Finding the biaxial strain in the (11-20) plane that gives CdO (wurtzite) a chosen in-plane stress

This part searches for a value of the biaxial strain in the (11-20) plane that brings the in-plane stress of CdO (wurtzite) to 1.739 GPa. Results within 0.200 GPa count as a match. The method is PBE, and the program is CP2K. We were limited to runs at -2, -1, +1 and +2 %.

A first run is made at +1 %. It gives 0.866 GPa. So far the result is too low. Since more stretching needs more tensile stress, the next setting should be +2 %. The run with +2 % gives 1.857 GPa. This value is close enough to 1.739 GPa. No further runs are needed.